# Dependence of the density of states near the Fermi level of Nb (bcc) on pressure

Calculations with WC in FLEUR MaX-R8.1 were used to establish at which pressure the density of states near the Fermi level of Nb (bcc) comes to 1.47 states/eV per atom, with a tolerance of 0.01 states/eV per atom. These calculations start from structures relaxed with a different method, PBEsol. No settings other than 0, 3, 6 and 12 GPa are accessible in the calculations.

Starting at 12 GPa gave 1.41 states/eV per atom. A value that was too low was obtained with the first run, which used an extreme setting. Settings on one side only are left to be tried. 6 GPa was run next and yielded 1.45 states/eV per atom.

A linear estimate from the last two results places the target near 3.0 GPa. The closest available setting is 3 GPa, which gave 1.47 states/eV per atom. This lies within the tolerance, and the search was completed.

The sequence of runs is reproduced in the table that follows.

| pressure (GPa) | DOS within 0.2 eV of the Fermi level (states/eV per atom) |
|---|---|
| 12 | 1.41 |
| 6 | 1.45 |
| 3 | 1.47 |